Which of 11 crystals of space group R3m that contain arsenic comes to a Young's modulus of 39.07 GPa, within 2.00 GPa, was determined through successive MACE-MPA-0+D3(BJ) calculations in MACE 0.3.16, one candidate per run.

For each candidate, the volume per atom had already been calculated. These values are as follows.

```
candidate,volume per atom (Å³)
Ga5SbAs2P2,22.804
In5SbAs2P2,28.627
Al5Sb2As3,24.871
AgBiAsI,27.766
Ga2In2Bi3As,32.295
Al3Ga2As3P2,21.710
Al5SbAs2P2,22.576
Ga4In3Sb4As3,28.681
AlGa3SbAs3,24.163
Sb3AsTe4Se2,28.336
Al2SbAs,25.492
```

Earlier results for crystals of space group R3m that contain arsenic show that those with a larger volume per atom mostly have a lower Young's modulus, and this trend guided the choice.

1. Starting with Al5Sb2As3, the calculation gives a Young's modulus of 77.92 GPa.
2. The value being too high, the search turns to Ga4In3Sb4As3, which has a larger volume per atom (28.681 Å³). Its calculated value is 57.82 GPa.
3. A linear estimate from the two latest results places the target near a volume per atom of 32.235 Å³. The nearest remaining crystal is Ga2In2Bi3As (32.295 Å³), which yields 39.93 GPa.

This crystal is therefore the one that was sought, and the search ended there.